At which strain along [010] under uniaxial stress does the uniaxial stress of FeNiCl4 (C2/m) reach 1.113 GPa, within 0.100 GPa? We answer this with rev-vdW-DF2 calculations in VASP 6.6.1. Keep in mind that runs exist for -1.6, -0.8, +0.8 and +1.6 % only.

Starting at -0.8 %, we obtain -0.576 GPa. So far the value is too low. Since more stretching needs more tensile stress, the next run uses +0.8 %, which gives 0.558 GPa. From a straight line through the last two points, the target should lie near +1.58 %. The closest setting we can use is +1.6 %, and there the result is 1.097 GPa. This lies within the tolerance of the target, so no further runs are needed.